Tuning the volume per atom of BaYCuAgO5 (P4mm) by biaxial strain in the (001) plane

The question is which biaxial strain in the (001) plane gives BaYCuAgO5 (P4mm) a volume per atom of 13.95 Å³, within 0.01 Å³. Runs at several settings with PET-OMat-S in UPET 0.3.1 answer it. For reference, the available settings are -1, -0.5, 0, +0.5 and +1 %, and no others.

We begin at -0.5 %, which gives 13.98 Å³. So far the result is too high, and stretching a crystal usually gives it more volume. The search therefore continues with -1 %, and the value becomes 13.95 Å³. This falls within the tolerance, so the search is complete.